This section finds, by r2SCAN calculations in the unnamed plane-wave code, the biaxial strain in the (001) plane at which the mean nearest-neighbour distance of LaH2 (fluorite) comes within 0.0006 Å of 2.4493 Å. Calculations are available only at -1.5, -1, -0.5 and 0 %.

At 0 %, the calculation yields 2.4535 Å.

The result is too high. The next setting, -0.5 %, was taken on the side indicated by the fact that stretching a crystal usually moves its atoms apart. It gave 2.4495 Å. This meets the target within the tolerance. No further runs were made.